A series of PET-MAD-S 1.6 calculations with UPET 0.3.1 was used to identify the biaxial strain in the (0001) plane at which the density of AlNi (R-3m) comes to 5.490 g/cm³, within 0.020 g/cm³. Calculations are available only at the following settings: 0, +1.5, +3 and +4.5 %.

At 0 %, the calculation gives 5.832 g/cm³. Because stretching a crystal usually lowers its density, a value that is too high indicates on which side the target lies. The next run was therefore made at +3 % and yielded 5.597 g/cm³.

From a linear estimate based on the last two runs, the target should be reached near +4.4 %. The run at +4.5 %, the nearest available setting, gives 5.491 g/cm³. This agrees with the target of 5.490 g/cm³ within the tolerance, and the search ends after three runs.

For reference, all calculations are collected below in the sequence in which they were carried out.

| strain (%) | density (g/cm³) |
|---|---|
| 0 | 5.832 |
| 3 | 5.597 |
| 4.5 | 5.491 |